## Searching crystals that contain titanium for a target formation energy

Among 10 crystals that contain titanium, we seek one with a formation energy of -0.3605 eV/atom, allowing a deviation of 0.0900 eV/atom. Each candidate is calculated separately with PBE, using SIESTA 5.4.2. The following table lists the candidates together with their mean atomic masses, which were available beforehand.

| candidate | mean atomic mass (u) |
|---|---|
| Ti2TaC3 (P-3m1) | 52.12 |
| HfTi (C2) | 113.18 |
| TiTa2W3 (P2/m) | 160.21 |
| TiNbMn2O6 (R3) | 34.66 |
| ZrTi3N4 (Imma) | 36.36 |
| HfTiNbN3 (P3m1) | 60.21 |
| Ti6ZnSn (P-6m2) | 58.91 |
| Ti3Pd2PtGe3 (Amm2) | 85.49 |
| Y4Ti2MnCuO12 (P-1) | 38.09 |
| Zr2TiTaSi8 (Cm) | 53.00 |

For crystals that contain titanium, earlier results show that the mean atomic mass and the formation energy mostly rise together, with a higher mean atomic mass usually meaning a higher formation energy. This pattern guided which candidates were tried.

The search begins with Y4Ti2MnCuO12, and the calculation gives -2.9974 eV/atom. That result is too low, so the next candidate is a crystal with a higher mean atomic mass: HfTi, whose mean atomic mass is 113.18 u. It gives 0.0231 eV/atom. To bring the value down, the search turns to Ti3Pd2PtGe3, which has a lower mean atomic mass of 85.49 u. Its result is -0.6913 eV/atom. For this search, the expected mean atomic mass lay between 85.49 u and 113.18 u, as indicated by the results so far and by the rule used to choose candidates. Since no untried candidate has a mean atomic mass in that window, the search was ended there. The closest value came from Ti3Pd2PtGe3, at -0.6913 eV/atom.